We look for a crystal among 14 crystals that contain scandium whose band gap is 2.59 eV, to within 0.10 eV. Each candidate is calculated separately with PBE, using CP2K 2026.2. All structures come from a preceding relaxation carried out with PBEsol. We already know the mean atomic mass of all candidates, as listed here.

```
candidate      structure  mean atomic mass (u)
La2ScAlO6          Fm-3m                  44.6
ScAlN2               R3m                  25.0
Ba2ScNbO6           Pmm2                  50.9
CsScNb2O7         P4/mmm                  43.2
Sc2InNi2          P4/mbm                  64.4
La2Sc2SiPb          I4mm                 100.5
Y3ScGa4In4N12       P3m1                  50.7
Sc2AlN3           I4/mmm                  26.5
ScMn2           P6_3/mmc                  51.6
ScInB2O6             R-3                  27.7
ScZnAlO4             R3m                  28.8
La2ScVO6          P4/mmm                  47.0
ScBi3O6             P3m1                  76.8
Y3Sc2InN6           P3m1                  46.3
```

To guide the choice, we rely on a trend seen in earlier results for crystals that contain scandium: where the mean atomic mass is higher, the band gap is mostly smaller.

We start with La2Sc2SiPb and obtain a band gap of 0.00 eV. We are below the target and go to a lower mean atomic mass: the calculation for Sc2InNi2, with a mean atomic mass of 64.4 u, yields 0.00 eV. The result is below the target. We therefore choose a candidate with a lower mean atomic mass, namely ScAlN2 (25.0 u), and obtain 3.02 eV. A straight line through the last two results puts the target at a mean atomic mass of about 30.6 u. Of the remaining candidates, ScZnAlO4 (28.8 u) comes nearest. It gives 2.59 eV. Hence this crystal is the one we set out to find, and the search ends.